The target is a density of 9.9 g/cm³, within 0.2 g/cm³. The candidates are 14 crystals of space group P-6m2 that contain selenium. Each is calculated in turn with PBE+D3(BJ) in GPAW.

The table below lists the known mean atomic mass of each candidate.

```
candidate   mean atomic mass (u)
LaVSe4                      84.3
MoTeSe                     100.8
GaCuTeSe                    85.0
ReWTe2Se2                  130.5
ScTaTe2Se2                 106.5
PtMoSe4                    101.2
In2SeS                      85.2
Ga2SeS                      62.6
NbReSe4                     99.2
MoSnTe2Se2                 104.6
Al2SeS                      41.2
TaPtW2Se8                  114.6
GaInSeS                     73.9
NbMoTe2Se2                 100.3
```

For crystals of space group P-6m2 that contain selenium, mean atomic masses and densities mostly rise together in earlier results. So a higher mean atomic mass points to a higher density. The choice follows this rule.

First candidate: MoSnTe2Se2, with a density of 7.3 g/cm³.

The result lies below the target. So we move to a higher mean atomic mass. ReWTe2Se2, with 130.5 u, gives 9.8 g/cm³.

Target reached: ReWTe2Se2 gives 9.8 g/cm³. In total, two runs were made.